The aim is to find the pressure at which the mean nearest-neighbour distance of Pb6SeS5 (C2/m) reaches 2.885 Å, within 0.003 Å. This is determined by calculations with PBEsol in VASP 6.6.1. The setting can take only the values 0, 1, 2 and 4 GPa, and no others are available for calculation.

The search begins at 0 GPa, where the result is 2.942 Å. At this stage the result was too high. It is known that pressure usually brings the atoms closer together. Accordingly, the search moved to 1 GPa, where the calculated value was 2.927 Å. A linear estimate from the last two runs places the target near 3.8 GPa. The closest available setting is 4 GPa, which gives 2.885 Å. This satisfies the tolerance. In total the search comprised three runs.